Pressure needed for a given lattice parameter c in BaMgC2O6 (R-3c)

This search varies the pressure for BaMgC2O6 (R-3c). The target is a lattice parameter c of 31.2570 Å, give or take 0.2000 Å. The calculations use PET-OMAD-S in UPET 0.3.1. The settings available for runs are 0, 4, 8, 12 and 16 GPa, and no others.

First run: at 12 GPa, the value is 30.3818 Å. The value so far is too low. We know that pressure usually shortens the lattice parameters. This points to 4 GPa as the next setting. It gives 32.1822 Å.

A straight line through the two latest points suggests 8.1 GPa. Running at 8 GPa, as close as the settings allow, gives 31.1758 Å. This is close enough to the target of 31.2570 Å. The search is complete.

The following table collects every run, in order of execution.

\begin{tabular}{lr}
\hline
pressure (GPa) & c (Å) \\
\hline
12 & 30.3818 \\
4 & 32.1822 \\
8 & 31.1758 \\
\hline
\end{tabular}